Sought is the strain along [010] under uniaxial stress that brings the uniaxial stress of Rb2NiTe2 (Immm) to -0.7 GPa, to within 0.1 GPa, as calculated with r2SCAN+rVV10 in the unnamed code. The setting must be one of -2, -1, +1 and +2 %, as no other runs are possible.

A first calculation at -1 % yields -0.3 GPa. The value so far is too high. Since more stretching needs more tensile stress, the next setting is -2 %, which gives -0.7 GPa. The search therefore ends here, after two runs, with a result close enough to -0.7 GPa.